In this exercise we look for the strain along [100] under uniaxial stress at which Ge3SnO8 (C2/m) has a density of 6.407 g/cm³, within 0.005 g/cm³. The calculations are done with PBEsol in VASP. We are restricted to the settings -2, -1, 0, +1 and +2 %, and no other runs can be performed.

Our first run is made at 0 %, and it gives 6.375 g/cm³. So far the value is too low. Since stretching a crystal usually lowers its density, the next setting should lie on the side that corrects this, and we therefore try -2 %, which gives 6.422 g/cm³. Drawing a straight line through the last two results, we expect the target near -1.4 %. We therefore run at -1 %, the closest setting available, and obtain 6.396 g/cm³. Both neighbouring settings, -2 % and -1 %, miss the target of 6.407 g/cm³, one from each side, and neither comes within the tolerance. We therefore take the closer, -1 %, with 6.396 g/cm³. A linear estimate between the two results suggests that the target would be met at about -1.4 %, a setting not among those available.